We look for the biaxial strain in the (0001) plane that brings the volume per atom of ScAlGa2N4 (R3m) to 10.13 Å³, allowing a deviation of 0.02 Å³. The runs are vdW-DF calculations carried out in SIESTA. Here the available settings are -0.8, 0, +0.8 and +1.6 %, and results exist for no others.

The first run, at +1.6 %, gives 10.55 Å³. The result up to now is too high. It is known that stretching a crystal usually gives it more volume, so the setting should be changed in that sense, and we therefore try +0.8 %, obtaining 10.41 Å³.

Drawing a straight line through the last two results, we expect the target near -0.80 %. We therefore run at -0.8 %, the closest available setting, and obtain 10.13 Å³. This meets the target of 10.13 Å³ within the tolerance, which ends the search.